At which biaxial strain in the (0001) plane does the volume per atom of GaN (wurtzite) come to 11.113 Å³, within 0.020 Å³? I answered this with PBEsol calculations in VASP 6.6.1. The available settings are -2.25, -1.5, -0.75 and 0 %. No runs are possible between or beyond these values.

At 0 %, the first run gave 11.360 Å³.

The value so far is too high. Since stretching a crystal usually gives it more volume, I moved to −1.5 %, which gave 11.101 Å³. Since this lies within the tolerance, no further runs were needed. The search took two runs in total.